### Matching a chosen substitution energy among point defects in crystals that contain silicon: a worked exercise

There are 12 candidates, all of them point defects in crystals that contain silicon. We want one with a substitution energy of 6.185 eV, accurate to 0.070 eV. The calculations use PBEsol, run in CP2K. We already know the change in volume per atom for every candidate from earlier calculations. They are collected in the following table.

```
candidate  crystal structure                                                            defect  change in volume (%)
Si2Ge3Sn                P3m1                                        As-doped, cell of 24 atoms                  0.39
Si5C                   P-6m2                                         P-doped, cell of 36 atoms                 -0.29
Ti5Si3              P6_3/mcm                                        Ge-doped, cell of 32 atoms                  0.45
SrSi2               I4_1/amd                                         K-doped, cell of 30 atoms                  0.32
Si7Ge                  P-4m2  B-doped, −3% biaxial strain in the (001) plane, cell of 32 atoms                 -1.30
Si4GeC3                P-4m2                                         P-doped, cell of 32 atoms                  3.59
Co3NiSi8                Pmmm                                        Cu-doped, cell of 24 atoms                  1.32
BaSi2                 P6/mmm                                         K-doped, cell of 36 atoms                 -0.56
SiGe2Sn                  R3m                                        Sb-doped, cell of 28 atoms                  0.48
Si5GeC4                   Cm                                         B-doped, cell of 30 atoms                 -2.35
Ba2SiO4                 Pnma                                        Sn-doped, cell of 28 atoms                  5.31
Pt3SiGe                 Cmcm                                        Sb-doped, cell of 30 atoms                  1.67
```

Earlier results give us a guide for point defects in crystals that contain silicon. The change in volume per atom and the substitution energy mostly rise together in them. So a larger change in volume per atom points to a higher substitution energy.

We start with Sb-doped SiGe2Sn. The calculation gives 0.471 eV. Too low. Next comes Sn-doped Ba2SiO4, with a larger change in volume per atom of 5.31 %. It yields 6.221 eV. We are done. The answer is Sn-doped Ba2SiO4, with 6.221 eV. In total we made two runs.